Target: a volume per atom of 15.12 Å³ (within 0.02 Å³) for GaPO4 (I-4). The strain along [110] under uniaxial stress is varied and each setting is calculated with PBEsol in VASP. Calculations are available only at 0, +1.2, +2.4 and +3.6 %.

The first run, at 0 %, gives 15.07 Å³. The value so far is too low. Since stretching a crystal usually gives it more volume, the next run uses +1.2 %, which gives 15.19 Å³. No available setting meets the target. The neighbouring settings 0 % and +1.2 % bracket 15.12 Å³, yet both results fall outside the tolerance. Setting 0 % comes closest with 15.07 Å³, and linear interpolation places the target near +0.5 %.